Which of these 8 crystals of space group I4/mmm has an electronic permittivity of 4.2, within 0.2? We find out by calculating one candidate after another with LDA in VASP. Here is the band gap of each candidate, known from earlier calculations:

```
candidate	band gap (eV)
Lu2MgO4	3.393
Th2TeN2	1.456
Li2CN2	3.428
KLi2BN2	3.469
Ta2O5	1.531
Th2SeN2	1.687
Li3ICl2	4.467
Ba2ScGaO4F2	3.527
```

Among crystals of space group I4/mmm, a larger band gap has mostly gone with a lower electronic permittivity in earlier results, so the search uses that.

The first run, for Th2TeN2, gives 10.2. Too high, so we go to a larger band gap: Ba2ScGaO4F2 (3.527 eV), which gives 4.1. That settles it. This crystal is the one looked for.